This section reports on a search for the biaxial strain in the plane normal to [001] at which CsBr (CsCl type) attains a band gap of 4.08 eV, with a tolerance of 0.06 eV. All runs use PBE in the unnamed plane-wave code. Only the settings -2.33, 0, +3.08 and +4.18 % are open to calculation in the present work.

The initial run was made at 0 % and produced 4.26 eV. The value exceeds the target, but from one run it cannot be told which way to go. A second calculation at +3.08 % was carried out for this reason and yielded 3.97 eV. No setting was found. The settings 0 % and +3.08 % are neighbours, and their results enclose the target of 4.08 eV, but each lies outside the tolerance. The result of +3.08 %, 3.97 eV, is the closer one. By linear interpolation, the target corresponds to approximately +1.9 %.